## Screening crystals with the rutile structure for a target density

In this exercise we look among 10 crystals with the rutile structure for one with a density of 9.25 g/cm³, within 0.40 g/cm³. The density is calculated for one candidate at a time with PET-MAD-S 1.6 in UPET 0.3.1. The mean atomic mass of every candidate is known in advance and is given in the following table.

```
candidate  mean atomic mass (u)
ZrO2                       41.1
Hg2B                      137.3
Mg2B                       19.8
VO2                        27.6
IrO2                       74.7
CaCl2                      37.0
K2O                        31.4
SnO2                       50.2
RuS2                       55.1
HfO2                       70.2
```

Earlier results for crystals with the rutile structure show that those with a higher mean atomic mass mostly have a higher density, and we use this to guide the choice of candidates.

We start with Hg2B, whose density comes out as 12.15 g/cm³.

The result lies above the target. Following the rule of thumb, we pick a crystal whose mean atomic mass is lower, namely IrO2 (74.7 u), and obtain 11.66 g/cm³.

Because the value is above the target, we look for a lower mean atomic mass and take RuS2 (55.1 u). Its result is 5.25 g/cm³.

A straight line through the last two results puts the target at a mean atomic mass of about 67.3 u. Of the candidates left, HfO2 is closest, at 70.2 u. It gives 9.30 g/cm³.

This crystal is therefore the one we were looking for, and the search ends here.